Finding a target mean nearest-neighbour distance among crystals of space group Cmmm

This section records a search among 13 crystals of space group Cmmm for one with a mean nearest-neighbour distance of 2.59 Å, within 0.03 Å. Each candidate was calculated in turn with LDA in SIESTA.

The known mean atomic mass of the candidates is as follows.

| candidate | mean atomic mass (u) |
|---|---|
| WMo | 140 |
| Hf3TiO8 | 59 |
| NbWO4 | 57 |
| CoPt3O6 | 74 |
| NbRuO4 | 43 |
| Ni2Pt3Si3Ge2 | 93 |
| Hf3TiSe8 | 101 |
| VPO4 | 24 |
| Hf3TiS8 | 70 |
| ScTaO4 | 48 |
| Hf4CN3 | 96 |
| Sc4AlInN6 | 34 |
| AlMo | 61 |

For crystals of space group Cmmm, earlier results indicate that a higher mean atomic mass mostly goes with a larger mean nearest-neighbour distance, and I chose the candidates with this in mind.

For the first candidate, AlMo, the mean nearest-neighbour distance is 2.66 Å.

Since the result is too high, the next candidate has a lower mean atomic mass. I chose NbWO4 (57 u), which gives 1.98 Å.

That is too low, so I turned next to a crystal with a higher mean atomic mass: Hf3TiO8, whose mean atomic mass is 59 u. It gives 2.11 Å.

After three runs, the search ends without a match. From the results so far and the rule that guided the search, I expected the wanted crystal to have a mean atomic mass between 59 u and 61 u, but none of the untried candidates falls in that range. The closest result was that of AlMo, at 2.66 Å.